**Density of LiIn2CuSe4 (I-4) as a function of biaxial strain in the (001) plane**

This section describes a search for the biaxial strain in the (001) plane that brings the density of LiIn2CuSe4 (I-4) to 5.30 g/cm³, within 0.01 g/cm³. All runs use PET-OMAD-S in UPET 0.3.1. Calculations are available only at the following settings: -3.6, -2.4, -1.2 and 0 %.

A first calculation is carried out at 0 %. It gives 5.15 g/cm³. With the value too low, the relation that stretching a crystal usually lowers its density determines the side on which to continue. The run at -2.4 % returns 5.25 g/cm³.

On a linear estimate from the last two runs, the target lies near -3.6 %. The closest setting available is -3.6 %, and the result there is 5.30 g/cm³. This is sufficiently close to 5.30 g/cm³, and the search concludes at this point.

The runs described above are listed below in the order in which they were performed.

<table>
<tr><th>strain (%)</th><th>density (g/cm³)</th></tr>
<tr><td>0</td><td>5.15</td></tr>
<tr><td>-2.4</td><td>5.25</td></tr>
<tr><td>-3.6</td><td>5.30</td></tr>
</table>